## A wanted band gap sought among crystals that contain silicon

To identify which of 16 crystals that contain silicon reaches a band gap of 8.3 eV, within 0.2 eV, the candidates are calculated in turn with B3LYP in VASP 6.6.1. The crystal structures had been relaxed beforehand with PBEsol. The table below gives the mean atomic mass, which is known beforehand for each candidate.

```
candidate,mean atomic mass (u)
OsSi (P2_13),109.16
Si2GeN4 (Pm),26.40
SnSiO4 (Cmmm),35.13
TiSiCO6 (P2),20.44
Si3N4 (P6_3/m),20.04
Si3Pb3N8 (R3),58.42
Mg2SiO4 (I-42d),20.10
KSrSiO3F (P-6m2),31.69
Si3Ge2 (R3m),45.90
ScGaSi2O7 (C2),25.71
Si4GePbN8 (F-43m),36.02
SiGe (P-3m1),50.36
SiGeSnO6 (P1),35.05
K2SiI5Br (I4mm),91.19
SiO2 (I4_1/amd),20.03
Tl2SiI5Br (I4mm),127.92
```

For crystals that contain silicon, a higher mean atomic mass has mostly been found together with a smaller band gap. The next candidate is chosen on this basis.

The search starts with Si2GeN4, giving 5.5 eV. The value lies below the target. The next candidate, Si3N4, has a lower mean atomic mass (20.04 u) and yields 6.3 eV. This is too low, so a crystal with a lower mean atomic mass is taken next: SiO2, with 20.03 u. It gives 8.3 eV. This crystal matches the target of 8.3 eV, and the search is stopped.